Using WC in GPAW, the band gap of 15 crystals that contain lutetium is calculated one candidate at a time until one lies within 0.20 eV of 4.51 eV. Structural relaxation was done separately, with PBEsol, before these calculations. The known mean atomic mass of the candidates is as follows.

<table>
<tr><th>candidate</th><th>mean atomic mass (u)</th></tr>
<tr><td>Lu2AlGaO6 (Cm)</td><td>54.26</td></tr>
<tr><td>LuTaO4 (I-4m2)</td><td>69.99</td></tr>
<tr><td>LuAlO3 (I4/mcm)</td><td>49.99</td></tr>
<tr><td>LuVGe4 (F222)</td><td>86.07</td></tr>
<tr><td>LaLuAl2O6 (Imm2)</td><td>46.38</td></tr>
<tr><td>Rb3Lu2P3 (R-3m)</td><td>87.41</td></tr>
<tr><td>Lu6ZnSnC2 (P4/mmm)</td><td>125.79</td></tr>
<tr><td>LuVO3 (cubic perovskite)</td><td>54.78</td></tr>
<tr><td>LuTa2AlO8 (P2)</td><td>57.65</td></tr>
<tr><td>LaLuCO (R3m)</td><td>85.47</td></tr>
<tr><td>LuCl3 (P6_3/m)</td><td>70.33</td></tr>
<tr><td>Lu2TaNbO8 (P2)</td><td>62.65</td></tr>
<tr><td>LuYSi2O7 (C2)</td><td>39.28</td></tr>
<tr><td>LuYTa2O8 (P2)</td><td>62.81</td></tr>
<tr><td>LaLuTaNbO8 (P2)</td><td>59.64</td></tr>
</table>

For crystals that contain lutetium, earlier results indicate that the band gap is mostly smaller where the mean atomic mass is higher. The choice of candidates follows this.

The search begins with LuCl3. Its band gap is 3.76 eV.

This lies below the target. With its lower mean atomic mass of 62.65 u, Lu2TaNbO8 is calculated next and gives 3.53 eV.

The result for Lu2TaNbO8 moved away from the target, against the rule of thumb, so the mean atomic mass is not all that counts. The search continues. Being below the target, this calls for a lower mean atomic mass. LuAlO3, at 49.99 u, gives 3.95 eV.

The value is too low, so we turn to LaLuAl2O6, whose mean atomic mass is lower at 46.38 u. Its result is 4.38 eV.

The target of 4.51 eV is met by LaLuAl2O6, with 4.38 eV. The search took four runs.